Control of the biaxial strain in the (001) plane to set the density of Fe2Co2NiPt (P4mm)

Calculations with PBE (VASP) are used to find the biaxial strain in the (001) plane that brings the density of Fe2Co2NiPt (P4mm) to 10.811 g/cm³, within 0.010 g/cm³. Calculations are available only at the following settings: 0, +1.2, +2.4 and +3.6 %.

The search starts at 0 %, giving 11.035 g/cm³. The current value is too high. Since stretching a crystal usually lowers its density, the next run uses +2.4 % and gives 10.889 g/cm³.

A linear fit to the two most recent results places the target near +3.7 %. At +3.6 %, the nearest setting available, the result is 10.810 g/cm³. This meets the target of 10.811 g/cm³ within tolerance, and the search stops.